**Using the biaxial strain in the (001) plane to bring the density of SnSiO4 (Cmmm) to a wanted value**

Using LAMMPS and rigid-ion Morse, we search for the biaxial strain in the (001) plane at which SnSiO4 (Cmmm) reaches a density of 5.726 g/cm³ within 0.009 g/cm³. Calculations are available only at the following settings: 0, +0.8, +1.6 and +2.4 %.

We begin at 0 % and obtain 5.787 g/cm³. Physics tells us that stretching a crystal usually lowers its density. With the current value too high, the search moves to +0.8 %, which gives 5.729 g/cm³. That value lies close enough to the target of 5.726 g/cm³, and the search stops after two runs.